Calculations with MACE-MPA-0 in MACE 0.3.16 determine which strain along [100] under uniaxial stress brings the transverse strain of Ba2ZrNbO6 (P4/mmm) to 0.33 %, within 0.05 %. The available settings are restricted to -2, -1, +1 and +2 %.

Starting point: −1 %, with a result of 0.24 %. The current value is too low. Since a crystal that is stretched in one direction usually shrinks across it, the next run moves to −2 %, which gives 0.48 %. The search stops here without success. 0.33 % falls between the results for −2 % and −1 %, which are adjacent settings, and neither comes within the tolerance. The nearest value, 0.24 %, belongs to −1 %. Interpolating linearly gives about −1.4 % for the target.